For Mg2Sn (antifluorite), the volume per atom is to be brought to 25.121 Å³, within 0.050 Å³, by choice of pressure. Each run is a calculation with PET-OMAD-S in UPET. Runs can be carried out at 0, 0.5, 1 and 1.5 GPa and at no other setting.

The first run, at 0 GPa, gives 25.489 Å³. With the value too high, the next setting is chosen on the side indicated by physics: pressure lowers the volume per atom. This gives 1 GPa, with the result 24.951 Å³. A line through the last two points meets the target at about 0.68 GPa. The run at 0.5 GPa, the nearest setting, yields 25.224 Å³. The search ends without a match. The neighbouring settings 0.5 GPa and 1 GPa give results on either side of 25.121 Å³, and both lie outside the tolerance. The nearer of the two is 0.5 GPa (25.224 Å³). Linear interpolation places the target at about 0.69 GPa.